The task is to find the biaxial strain in the (0001) plane at which SiO2 (P3_221) has a strain normal to the plane of 0.3 %. A result within 0.1 % counts. We use SCAN+rVV10 in VASP. Our choice is limited to -2, -1, +1 and +2 %. Any other setting is outside what we can compute.

Our starting point is +1 %. There the value is -0.2 %. Physics tells us that a crystal that is stretched in a plane usually gets thinner across it. The value is too low, so we step to -2 %. The result is 0.6 %.

A linear estimate gives about -0.9 %. We pick -1 %, the closest available setting. The run gives 0.3 %. The result lies within the tolerance. The search is over after three runs.